## A target minimum optical phonon frequency among crystals of space group R-3

Which of 11 crystals of space group R-3 reaches a minimum optical phonon frequency of 48.58 cm⁻¹, within 5.00 cm⁻¹? PBEsol calculations in VASP test one candidate at a time. Known mean atomic mass of the candidates:

\begin{tabular}{lr}
\hline
candidate & mean atomic mass (u) \\
\hline
Li3AlH6 & 5.4 \\
AlInO3 & 38.0 \\
Al6WO12 & 28.3 \\
Li2MoGeO6 & 27.8 \\
Sc2O3 & 27.6 \\
ZnSiO3 & 28.3 \\
La2TiPbO6 & 62.9 \\
Li8HfO6 & 22.0 \\
VAuO3 & 59.2 \\
Sr2TaBiO6 & 66.1 \\
Li2TaAsO6 & 36.6 \\
\hline
\end{tabular}

For crystals of space group R-3, earlier results suggest that the minimum optical phonon frequency is mostly lower where the mean atomic mass is higher, so the choice follows the mean atomic mass.

Al6WO12 comes first. Its minimum optical phonon frequency is 189.46 cm⁻¹. The result is too high. Next comes Sr2TaBiO6, whose mean atomic mass is higher (66.1 u). It gives 46.81 cm⁻¹. This crystal fits the target, so the search stops here.